# Adjustment of pressure to reach a chosen shortest interatomic distance for Pd (fcc)

This section determines the pressure at which the shortest interatomic distance of Pd (fcc) reaches 2.645 Å, within 0.010 Å. The answer is obtained from PBEsol calculations in the unnamed plane-wave code. The available runs are restricted to the settings -2, -1, 0, 3, 7, 15, 30, 50, 75 and 100 GPa.

The first run, at 0 GPa, gives 2.740 Å. It is known that pressure usually brings the atoms closer together. With the present value too high, the appropriate next setting is 15 GPa, and it gives 2.684 Å. A straight line through the last two runs reaches the target at about 25.4 GPa. The nearest available setting is 30 GPa, which gives 2.642 Å. This meets the target within the tolerance, and the search is concluded.